The problem is to find the biaxial strain in the (001) plane at which the density of SrSbSe2F (P4/nmm) reaches 5.418 g/cm³, within 0.010 g/cm³. Calculations with PBE+D3(BJ) in VASP are used to answer it. The search is restricted to the settings at which runs can be performed, namely -2.4, -1.2, 0, +1.2 and +2.4 %.

We begin at +2.4 %, which yields 5.278 g/cm³. We know from physics that stretching a crystal usually lowers its density. With the present value too low, the appropriate next setting is 0 %, and the calculation there gives 5.412 g/cm³. This value is close enough to 5.418 g/cm³, and the search is complete after two runs.